For CaLi2SiO4 (I-42m), the pressure is varied until the lattice parameter a reaches 4.969 Å within 0.004 Å. Each run is a PBEsol calculation in VASP. No values are stored for settings other than 0, 2.5, 5, 7.5 and 10 GPa.

Starting at 0 GPa gives a value of 5.033 Å.

The value so far is too high. Since pressure usually shortens the lattice parameters, the next run uses 5 GPa, which gives 4.990 Å.

The last two runs, joined by a straight line, point to about 7.4 GPa. The nearest setting available is 7.5 GPa, and it gives 4.969 Å.

That result is close enough to 4.969 Å, and the search stops after three runs.